Among 11 crystals that contain antimony, one with a transverse speed of sound within 0.030 km/s of 2.462 km/s is sought. Calculations with GFN1-xTB in tblite are run for one candidate at a time. Known values of mean atomic mass for all candidates are listed here.

| candidate | mean atomic mass (u) |
|---|---|
| Ir7Sb (Fm-3m) | 183.4 |
| In6SbAsP4 (Cm) | 84.1 |
| Al4SbAsP2 (P-42m) | 45.8 |
| AlGa3SbP3 (P3m1) | 56.4 |
| Ga5SbAs2P2 (R3m) | 68.2 |
| Al2Ga2SbAsP2 (P-4) | 56.5 |
| B6SbAsP4 (C222) | 32.1 |
| Al4Ga2SbAs4P (C222) | 58.3 |
| Al2Ga4SbAs5 (P3m1) | 69.1 |
| Al2Ga2SbAs2P (Aem2) | 62.0 |
| AlGa3SbAs3 (Amm2) | 72.8 |

The choice of candidates follows a pattern seen in earlier results for crystals that contain antimony: a higher mean atomic mass mostly comes with a lower transverse speed of sound.

1. The search begins with In6SbAsP4, which gives 1.941 km/s.
2. That is too low, so a crystal with a lower mean atomic mass comes next: Al2Ga2SbAs2P, with 62.0 u. It gives 2.470 km/s.

That makes it the crystal sought, and the search stops after two runs.